At which thickness of a film with (110) faces does the band gap of CdSe (zinc blende) reach 2.21 eV, within 0.02 eV? I answer this with HSE06@PBE calculations in GPAW. For the structures themselves I relied on a prior relaxation with PBE. You can choose among 6.6, 8.8, 11 and 13.2 Å, since these are the settings at which runs can be done.

My first run, at 13.2 Å, gives 1.81 eV. My first run already used a setting at one end of the range, and its value came out too low. That leaves only settings on one side, so I try 11 Å next. It gives 1.91 eV. Still not far enough, although the direction is right. The run at 6.6 Å gives 2.20 eV. That is within the tolerance, which ends the search.